The task is to find the share of W replaced by Mo at which WN (WC type) has a lattice parameter c of 2.8401 Å, within 0.0030 Å, using PBEsol in the unnamed plane-wave code. Calculations are available only at 0, 25, 50, 75 and 100 %.

The search starts at 100 %, which gives 2.8257 Å.

Too low at the end of the range: the first run leaves only one side to search. Running 75 % next gives 2.8389 Å. That is close enough to 2.8401 Å. The search needed two runs in all.